The 11 candidates are crystals of space group P-4m2, and the aim is an elastic constant C11 of 40.27 GPa within 2.00 GPa. Calculations use LDA in VASP, one candidate per run. The candidates and their mean nearest-neighbour distance, taken from earlier calculations:

| candidate | mean nearest-neighbour distance (Å) |
|---|---|
| ZnCdTe2 | 2.66 |
| CsKCdSe2 | 2.96 |
| AlGaIn2Sb4 | 2.69 |
| GaAlN2 | 1.90 |
| Al2SbAs | 2.52 |
| In2SbP | 2.62 |
| In2SbAs | 2.68 |
| Al3BSb4 | 2.53 |
| HgCdTe2 | 2.79 |
| Ga2SbAs | 2.50 |
| GaAlSb2 | 2.64 |

Earlier results for crystals of space group P-4m2 show that those with a larger mean nearest-neighbour distance mostly have a lower elastic constant C11. This was used to guide the choice.

For Ga2SbAs, taken first, the elastic constant C11 is 110.55 GPa.

Since the last value exceeds the target, a candidate with a larger mean nearest-neighbour distance is chosen. In2SbAs (2.68 Å) gives 86.09 GPa.

The result is too high, so a crystal with a larger mean nearest-neighbour distance is taken next: HgCdTe2, with 2.79 Å. It gives 70.92 GPa.

Too high. Next comes CsKCdSe2, whose mean nearest-neighbour distance is larger (2.96 Å). Result: 41.46 GPa.

This crystal is the one sought, and the search ends.